## Finding the pressure that gives GeBi2Te2S2 (I-4m2) a chosen volume per atom

I tried to determine the pressure at which GeBi2Te2S2 (I-4m2) reaches a volume per atom of 25.6 Å³, allowing a deviation of 0.2 Å³. All runs were done with PET-MAD-S 1.6 in UPET 0.3.1. The settings available to me were 0, 2, 4, 6 and 8 GPa, and no others.

I began with a run at 0 GPa, which gave 28.2 Å³.

The value so far was too high. Since pressure lowers the volume per atom, I moved to 4 GPa, which gave 26.3 Å³.

I drew a straight line through my last two results, which crosses the target near 5.5 GPa. The nearest setting available was 6 GPa, giving 25.6 Å³.

The result is within the tolerance, which ended the search after three runs.